The task is to find the pressure at which LuYN2 (P-3m1) has a median optical transition energy of 3.12 eV, to within 0.05 eV. The median optical transition energy is calculated with r2SCAN in VASP 6.6.1. Calculations can only be carried out at the following settings: 0, 4, 8, 12 and 16 GPa.

The search begins with a run at 8 GPa, which gives 3.66 eV. The first result exceeds the target. A second point is needed to see the direction, so we calculate at 12 GPa and get 3.42 eV.

The linear estimate from the last two runs is about 17.0 GPa. The closest setting we can use is 16 GPa, and there the result is 3.15 eV. This meets the target of 3.12 eV within the tolerance, and the search ends.